**Finding a set Fermi velocity among crystals of the CdI2 type**

Task: among 9 crystals of the CdI2 type, find one with a Fermi velocity of 5.76 ×10⁵ m/s, within 0.10 ×10⁵ m/s. Method: r2SCAN. Program: VASP 6.6.1. One candidate per run. The crystal structures were relaxed beforehand with PBE+D3(BJ), a different method.

The mean atomic mass is already known for each candidate:

```
candidate  mean atomic mass (u)
VS2                       38.35
ZrTe2                    115.47
TaS2                      81.69
TiSe2                     68.60
NbTe2                    116.04
HfTe2                    144.56
PtTe2                    150.09
VSe2                      69.63
TaSe2                    112.96
```

Guide for the search: in earlier results for crystals of the CdI2 type, the Fermi velocity is mostly higher where the mean atomic mass is higher.

1. The first candidate, TaSe2, gives 5.88 ×10⁵ m/s.
2. The last result is too high, so the search moves to a lower mean atomic mass. TaS2 (81.69 u) gives 5.81 ×10⁵ m/s.

This crystal meets the target. The search is complete.